The aim here is to find the biaxial strain in the (0001) plane at which NbReMo2S8 (P-6m2) attains a strain normal to the plane of -0.196 %, to within 0.050 %. The answer comes from calculations with PBE+D3(BJ), run in VASP. Calculations are available only at the following settings: -1.6, -0.8, +0.8 and +1.6 %.

The first run, at -1.6 %, gives 0.569 %. It is well established that a crystal that is stretched in a plane usually gets thinner across it. As the current result was too high, the setting +0.8 % was the sensible next choice, and it returned -0.208 %.

That is within the tolerance. The answer is +0.8 %, where the calculation gives -0.208 %. Interpolation suggests that the precise value of -0.196 % lies at around +0.763 %.